It is to be determined at which pressure the mean nearest-neighbour distance of Zr2HfO6 (Immm) is 2.1712 Å, with a tolerance of 0.0006 Å. PBEsol calculations in VASP 6.6.1 are used for this. Runs are possible at 0, 1.5, 3 and 4.5 GPa and at no other settings.

A first run was made at 0 GPa, giving 2.1795 Å.

With the value so far being too high, the search is moved towards 3 GPa, because pressure usually brings the atoms closer together. This run gives 2.1715 Å.

The tolerance is met, so the search is ended here.